A wanted volume per atom for Ga5InN6 (Cm), reached by changing the strain along [100] under uniaxial stress

Search over strain along [100] under uniaxial stress for Ga5InN6 (Cm). Target volume per atom: 12.11 Å³ within 0.01 Å³. Each run is a PBEsol calculation in VASP. The choice is limited to 0, +1, +2 and +3 %. Runs at other settings are not possible.

Run 1, at 0 %: 12.00 Å³. Stretching a crystal usually gives it more volume. The value so far is too low. So +1 % is tried next. It gives 12.05 Å³.

By a straight line through the last two results, the target lies near +2.2 %. +2 % is the closest setting available. It yields 12.10 Å³. This is close enough. The search is complete after three runs.